We want to find the pressure at which the volume per atom of Cu2Te (antifluorite) comes to 18.875 Å³, to within 0.090 Å³, using PBE calculations in GPAW 26.7.0. We can run the calculation at 0, 3, 6 and 9 GPa, but not at settings between these values.

At 0 GPa, the starting point, the result is 19.616 Å³.

Our current value was too high. Physics helps here: pressure lowers the volume per atom. That fixes the side of the next setting, 6 GPa, and the run there gave 18.267 Å³.

Taking a straight line through the last two runs, we expect the target near 3.3 GPa. The run at 3 GPa, the nearest setting available, gives 18.872 Å³.

This result is inside the tolerance, so the search is complete.